For ZrHf3O8 (P-42m), the biaxial strain in the (001) plane was sought at which the volume per atom equalled 10.61 Å³ to within 0.03 Å³. The volume per atom was calculated with r2SCAN using VASP 6.6.1. Runs were possible only at the following settings: -3.6, -2.4, -1.2 and 0 %.

Starting at −3.6 %, the calculation gave a value of 10.45 Å³. The current value was too low, and because stretching a crystal usually gives it more volume, the search turned to the side this implied. At −1.2 % the result was 10.82 Å³. The last two results, joined by a straight line, pointed to roughly −2.6 %. Since −2.4 % was the nearest available setting, the run was made there, giving 10.63 Å³. This value satisfied the tolerance set for the target, and the search finished after three runs in total.